**Finding a crystal with a target isotopically pure lattice thermal conductivity at 300 K among crystals of space group P-3m1**

Suppose we need a crystal with an isotopically pure lattice thermal conductivity at 300 K of 4.7 W/(m K), within 0.5 W/(m K), and we have 10 crystals of space group P-3m1 to choose from. The isotopically pure lattice thermal conductivity at 300 K is calculated with PET-OMat-S in UPET, one candidate at a time. The following table lists the candidates together with their mean atomic mass, which is already known.

```
candidate,mean atomic mass (u)
NaLi2LaBi2,99.0
SrMg2Sb2,76.0
BaMg2Sb2,85.9
MgPb2Se3,112.6
Ge3Sn,84.1
CaMg2P2,30.1
NaIrS2,69.8
SrZn2P2,56.1
SrMg2As2,57.2
Li2ZrN2,26.6
```

Earlier work on crystals of space group P-3m1 shows a trend that helps here, since a higher mean atomic mass tends to come with a lower isotopically pure lattice thermal conductivity at 300 K. Following this trend, we can pick the next candidate more sensibly.

1. To get started, we calculate SrMg2Sb2 and obtain 5.3 W/(m K).
2. To bring the value down toward the target, we pick a crystal with a higher mean atomic mass, namely Ge3Sn with 84.1 u. It yields 18.9 W/(m K).
3. With Ge3Sn, the value went the wrong way, so the mean atomic mass cannot be the only thing that counts. The search goes on. Since the result is too high, the next candidate should have a higher mean atomic mass. NaLi2LaBi2, at 99.0 u, gives 2.2 W/(m K).
4. To bring the value up toward the target, we pick a crystal with a lower mean atomic mass, namely BaMg2Sb2 with 85.9 u. It yields 4.5 W/(m K).

That is close enough to 4.7 W/(m K), which makes this crystal the one we wanted. We needed four runs to find it.